Thickness of a film with (11-20) faces as a route to a target mean nearest-neighbour distance in Zn3HgS4 (P3m1)

The aim is to find the thickness of a film with (11-20) faces at which Zn3HgS4 (P3m1) has a mean nearest-neighbour distance of 2.327 Å, within 0.002 Å. Each run is an HSE06 calculation in the unnamed code. Only 3.9, 5.8, 7.7 and 9.6 Å are possible as settings for the runs.

The first setting is 3.9 Å, and it gives 2.281 Å. An end setting was tried first, and the value it gave lies below the target. The remaining candidates are therefore all on one side. 5.8 Å is next and yields 2.312 Å. That step went the right way, though not far enough. A run at 9.6 Å, further in the same direction, gives 2.327 Å. This result is close enough to the target, so no further run is needed.